# Setting the volume per atom of Zn3HgSe2S2 (Amm2) through the choice of biaxial strain in the (010) plane

For Zn3HgSe2S2 (Amm2), the biaxial strain in the (010) plane giving a volume per atom of 22.5 Å³ within 0.1 Å³ is located with Stillinger-Weber calculations in LAMMPS. The accessible settings are limited to -1, 0, +1 and +2 %.

The calculation at +2 % comes first and gives 23.2 Å³. The current value is too high, and stretching a crystal usually gives it more volume. Accordingly, 0 % is tried next and yields 22.7 Å³. A straight line through the last two runs reaches the target at about -0.8 %. The nearest available setting, -1 %, gives 22.4 Å³. This meets the target within tolerance, which ends the search.